Using strain along [010] under uniaxial stress to adjust the transverse strain of HfTiN (Cmmm)

Our task is to find the strain along [010] under uniaxial stress that brings the transverse strain of HfTiN (Cmmm) to 0.317 %, within 0.060 %. Each trial is a calculation with MACE-MPA-0, run in MACE. The available settings are limited to -2.4, -1.2, +1.2 and +2.4 %. Other settings cannot be computed.

We start at +2.4 %. The result is -0.625 %.

Here the result is too low. Since a crystal that is stretched in one direction usually shrinks across it, we can tell where to look rather than guess. The next run uses -1.2 %, and it yields 0.329 %.

That is close enough to 0.317 %, and we can stop here.

Between the runs, an interpolation places exactly 0.317 % at about -1.15 %.